# Searching crystals that contain iron for a target formation energy

Our goal is a formation energy of -0.21 eV/atom, within 0.02 eV/atom, among 12 crystals that contain iron. We run PBEsol in VASP on one candidate at a time. From earlier calculations we already know the mean nearest-neighbour distance of every candidate. The values are collected here:

<table>
<tr><th>candidate</th><th>mean nearest-neighbour distance (Å)</th></tr>
<tr><td>FePd (WC type)</td><td>2.635</td></tr>
<tr><td>FeNiB2 (P2_1/c)</td><td>1.943</td></tr>
<tr><td>Fe2CoNiB4 (Pmc2_1)</td><td>1.955</td></tr>
<tr><td>MnFeCo2Ni2Pd2 (Pmmm)</td><td>2.538</td></tr>
<tr><td>Fe5Co4Ni (Cmmm)</td><td>2.415</td></tr>
<tr><td>FeHS2 (Cmcm)</td><td>1.918</td></tr>
<tr><td>LuFe2 (cubic Laves)</td><td>2.621</td></tr>
<tr><td>NbFeO4 (I-4m2)</td><td>1.963</td></tr>
<tr><td>Cr3Fe3Sn2 (Amm2)</td><td>2.433</td></tr>
<tr><td>VFeB8 (P2/m)</td><td>1.792</td></tr>
<tr><td>Fe5Co3Pt2 (P4/mmm)</td><td>2.484</td></tr>
<tr><td>V6FeNi (Pm-3)</td><td>2.352</td></tr>
</table>

For crystals that contain iron, earlier results suggest that the mean nearest-neighbour distance and the formation energy rise together: a larger mean nearest-neighbour distance mostly means a higher formation energy. The choice of candidate follows this rule. Our first candidate, NbFeO4, gives a formation energy of -2.13 eV/atom. To bring the result up, we choose LuFe2, whose mean nearest-neighbour distance of 2.621 Å is larger. Its result is -0.18 eV/atom. That is too high, so we move to a crystal with a smaller mean nearest-neighbour distance: MnFeCo2Ni2Pd2, at 2.538 Å. It gives 0.00 eV/atom. The result for MnFeCo2Ni2Pd2 breaks the rule of thumb, a reminder that the mean nearest-neighbour distance is not the only factor. The search continues. We are above the target. The next crystal, Cr3Fe3Sn2, has a smaller mean nearest-neighbour distance (2.433 Å) and gives 0.16 eV/atom. The result for Cr3Fe3Sn2 breaks the rule of thumb, a reminder that the mean nearest-neighbour distance is not the only factor. The search continues. We are above the target. The next crystal, V6FeNi, has a smaller mean nearest-neighbour distance (2.352 Å) and gives -0.20 eV/atom. That matches the target within the tolerance, and the search ends with this crystal.